From 8 films with (11-20) faces that contain oxygen, a crystal is to be identified whose ionisation energy is 4.887 eV, within 0.050 eV. The ionisation energy is obtained one candidate at a time from PBEsol calculations in GPAW.

Earlier calculations give the following values of mean nearest-neighbour distance for the candidates.

| candidate | crystal structure | film | mean nearest-neighbour distance (Å) |
|---|---|---|---|
| TaAgO3(11-20) | R-3c | 11.0 Å | 1.987 |
| Sc2TeSeO(11-20) | R3m | 5.5 Å | 2.320 |
| La2SO2(11-20) | P-3m1 | 6.0 Å | 2.421 |
| NbCuO3(11-20) | R-3c | 10.3 Å | 1.878 |
| CuRhO2(11-20) | R-3m | 9.2 Å | 1.876 |
| Zn3CdO4(11-20) | P3m1 | 4.9 Å | 1.922 |
| BaMgC2O6(11-20) | R-3m | 5.0 Å | 1.491 |
| AlCoO3(11-20) | R-3 | 4.8 Å | 1.815 |

The choice is guided by earlier results for films with (11-20) faces that contain oxygen: where the mean nearest-neighbour distance is larger, the ionisation energy mostly takes a smaller value.

The first crystal calculated is BaMgC2O6(11-20), with a result of 6.492 eV. To lower the result, the search moves to a larger mean nearest-neighbour distance: TaAgO3(11-20), with 1.987 Å, gives 5.676 eV. The result lies above the target. The next choice is therefore Sc2TeSeO(11-20), whose mean nearest-neighbour distance of 2.320 Å is larger. Its result is 5.084 eV. The value is too high. Taking La2SO2(11-20) next, whose mean nearest-neighbour distance is 2.421 Å and thus larger, gives 4.034 eV. Since the required mean nearest-neighbour distance should lie between 2.320 Å and 2.421 Å, as the results and the guiding rule indicate, and since no untried candidate has a mean nearest-neighbour distance in that interval, the search closes without a result. The closest value found was Sc2TeSeO(11-20)'s, 5.084 eV.